**The volume per atom of crystals of space group P4/mmm that contain nickel: locating a match**

We look for a crystal with a volume per atom of 11.677 Å³ within 0.030 Å³ among 12 crystals of space group P4/mmm that contain nickel. Each candidate gets its own MEAM calculation in LAMMPS 22 Jul 2025. The table below lists the known mean atomic mass of each candidate.

```
candidate,mean atomic mass (u)
MnFeCoNi5,57.9
Mn3Fe2Ni5,57.0
Al5CoNi4,42.9
CoNi,58.8
FeCo6Ni7,58.6
Fe4Co3Ni,57.4
CrFe2CoNi8,57.7
AlNi,42.8
NiPt,126.9
Fe3Co2Ni,57.3
FeCoNi6,58.4
Fe8Co7Ni,57.4
```

Earlier results on crystals of space group P4/mmm that contain nickel guide the search. In that group, crystals whose mean atomic mass is higher mostly have a smaller volume per atom. A first calculation for CrFe2CoNi8 yields 11.196 Å³. The value lies below the target, so the next candidate has a lower mean atomic mass: Al5CoNi4 at 42.9 u, giving 11.900 Å³. That is too high, so we take a crystal with a higher mean atomic mass: Mn3Fe2Ni5, with 57.0 u. It gives 11.685 Å³. This meets the target 11.677 Å³, so this crystal is the one we look for. The search ends after three runs.